Target: a band gap of 0.85 eV, within 0.03 eV, among 9 crystals of space group P-6m2. Candidates are computed in turn with WC in FLEUR MaX-R8.1. The structures were relaxed beforehand with rev-vdW-DF2, a different method.

The table gives the known mean atomic mass for every candidate.

```
candidate  mean atomic mass (u)
BN                           12
Mo2Te3Se                    109
MoSeS                        69
ReMoSe4                     100
WMoS4                        68
TaWP2I2                     113
WMoTe4                      132
WMoP2I2                      99
WMoSe4                       99
```

Earlier results for crystals of space group P-6m2 show that a higher mean atomic mass mostly goes with a smaller band gap, which guides the choice.

Starting with WMoTe4, the calculated band gap is 0.72 eV. To go up, the next choice is Mo2Te3Se, whose mean atomic mass of 109 u is lower. It gives 0.33 eV. Mo2Te3Se breaks the rule of thumb and moves away from the target. Since mean atomic mass is not all that counts, the search goes on. Since the result falls short of the target, the next candidate is chosen with a lower mean atomic mass. This is WMoP2I2, with a mean atomic mass of 99 u, and its calculation yields 0.00 eV. Moving away from the target, WMoP2I2 shows that mean atomic mass is not the only factor. The search goes on. To go up, the next choice is WMoS4, whose mean atomic mass of 68 u is lower. It gives 0.86 eV. This is the crystal that was wanted, and the search ends.